We look for the share of Sc replaced by Al that brings the Debye temperature of ScN (rock salt) to 1077.2 K, within 10.0 K, using PBEsol calculations in Quantum ESPRESSO 7.5. We can compute the crystal only at 0, 25, 50, 75 and 100 %.

Starting at 100 %, we get 1203.3 K.

The search starts at an extreme setting, and the value there is too high. That leaves only one direction to go. Setting 75 % comes next and yields 1077.7 K.

That is within the tolerance, so the search stops here.